Among 13 crystals that contain niobium, we are looking for one whose density is 8.29 g/cm³, to within 0.20 g/cm³. Each candidate is calculated in turn with PBEsol in Quantum ESPRESSO 7.5.

The mean atomic mass of the candidates is already available and is listed here.

| candidate | mean atomic mass (u) |
|---|---|
| TiNbSiC (R3m) | 45.2 |
| NbMo2N3 (P-3m1) | 54.5 |
| HfNb7N8 (P2/m) | 58.8 |
| Li2NbBiO6 (P4/m) | 41.2 |
| HfNb2CN2 (P3m1) | 67.4 |
| NbAl10Mo (R-3) | 38.2 |
| LiNb2AgO6 (R32) | 39.7 |
| Nb4Cr4CN3 (Amm2) | 52.8 |
| Ti2Nb2VN5 (I4mm) | 40.3 |
| NaNbS3 (Amm2) | 42.4 |
| NaNbN2 (R-3m) | 36.0 |
| NbMo2CN2 (Pm) | 54.1 |
| TiNbCN (I4_1md) | 41.7 |

Among crystals that contain niobium, a higher mean atomic mass usually goes with a higher density, according to earlier results. This helps us decide which candidate to try next.

The first candidate is HfNb7N8, and its density comes out at 9.19 g/cm³.

That is too high, so next we take a crystal with a lower mean atomic mass: NbMo2CN2, whose mean atomic mass is 54.1 u. It gives 8.26 g/cm³.

With that, this crystal meets the target of 8.29 g/cm³, and no further candidates need checking.